Aim of this series: the strain along [010] under uniaxial stress giving NbW3S8 (Cm) a mean nearest-neighbour distance of 2.3959 Å within 0.0007 Å, found from runs with r2SCAN+D3(BJ) in VASP. Only the settings -3, -2, -1 and 0 % were available for runs.

Started at 0 %. Result: 2.4097 Å. Since the value was too high and stretching a crystal usually moves its atoms apart, the setting was moved to -1 %. That run gave 2.4049 Å.

A straight line through the last two runs reached the target at about -2.9 %. The nearest available setting was -3 %, which gave 2.3955 Å. This result was close enough to the target of 2.3959 Å, within the tolerance, and the search was finished.